Using VASP with PBE, runs at several values of the biaxial strain in the (100) plane are made until the mean nearest-neighbour distance of Si4SnC5 (I-4m2) is within 0.0020 Å of 1.9391 Å. Runs are available only at the following settings: -1.5, -0.75, 0, +0.75 and +1.5 %.

The search starts at -1.5 %, which gives 1.9138 Å. The value so far is too low. Since stretching a crystal usually moves its atoms apart, the next setting to try is -0.75 %, and it gives 1.9237 Å. A linear estimate from the last two runs points to about +0.42 %. The run is made at +0.75 %, the nearest available setting, and yields 1.9394 Å. That is within the tolerance, so the search ends here.

Here is the full list of runs, kept in the order in which they were made.

```
strain (%)	mean nearest-neighbour distance (Å)
-1.5	1.9138
-0.75	1.9237
0.75	1.9394
```